A search among crystals that contain silicon for a chosen band gap

Among 10 crystals that contain silicon, I wanted to find one with a band gap of 0.50 eV, allowing 0.10 eV. Rather than calculating all of them, I computed the band gap with HSE06 in PySCF 2.15.1 for one candidate after another. The crystal structures used here had previously been relaxed with r2SCAN. The candidates and their known mean atomic masses are as follows.

```
candidate,mean atomic mass (u)
SiGe (zinc blende),50.4
Si2GeSn (R3m),61.9
SiGeO4 (Cmmm),27.5
Si5Ge (P3m1),35.5
SiGe7 (Amm2),67.1
Si5Ge2Sn (Amm2),50.5
SnSiO4 (Cmmm),35.1
Si3Ge4Sn (Amm2),61.7
SiC5 (P3m1),14.7
SiGe (P-3m1),50.4
```

To choose among the candidates, I rely on a trend seen in earlier results for crystals that contain silicon: where the mean atomic mass is higher, the band gap is mostly smaller.

I began with Si3Ge4Sn, for which the band gap comes out as 0.61 eV. As the value is too high, I went on to Si2GeSn, whose mean atomic mass of 61.9 u is higher. The calculation gives 0.50 eV. This crystal is the one sought, and two runs were enough to find it.